It is to be found which of 12 films that contain antimony reaches an ionisation energy of 4.848 eV to within 0.040 eV. For this, PBE+D3(BJ) calculations in VASP 6.6.1 are run on one candidate at a time. The crystal structures had been relaxed with PBEsol before these calculations were made. The band gap of each candidate, as known from earlier calculations, is listed in the following table.

```
candidate         crystal structure                     film  band gap (eV)
Ga2SbAs(11-20)                  R3m                    8.3 Å            0.8
GaAlSb2(11-20)                  R3m                    8.7 Å            0.6
Ga2In3SbAs4(100)               Imm2                    4.2 Å            1.0
Ga2BSb2As(100)                 Imm2                    4.0 Å            0.9
AlGa2SbAs2(010)                Imm2                    8.3 Å            0.8
SrCdSbF(100)                 P4/nmm                    8.9 Å            0.5
In5Sb2As3(110)                    –  11 Å, Sb at the surface            0.4
In2SbAs(110)                      –   9 Å, Sb at the surface            0.7
Ga3SbAs2(100)                 I-4m2                    4.1 Å            1.0
Li3SbO4(100)                 I4/mmm                   10.4 Å            1.8
Al2SbP(11-20)                  P3m1                    4.1 Å            1.7
In4SbPN2(100)                     –   8 Å, Sb at the surface            1.0
```

In choosing candidates, use is made of earlier results for films that contain antimony, in which a higher ionisation energy was mostly found where the band gap was larger.

A first calculation was made for GaAlSb2(11-20), giving 4.669 eV. To bring the result up, a candidate with a larger band gap is needed. The next calculation is for Ga2SbAs(11-20), with a band gap of 0.8 eV, and gives 4.694 eV. Since the result was too low, Ga2BSb2As(100) was chosen next for its larger band gap of 0.9 eV. A value of 4.758 eV was obtained. The value is too low. The search moves to a larger band gap. For Ga3SbAs2(100), with 1.0 eV, the result is 4.824 eV. With this result, the crystal sought is identified, and the search is stopped.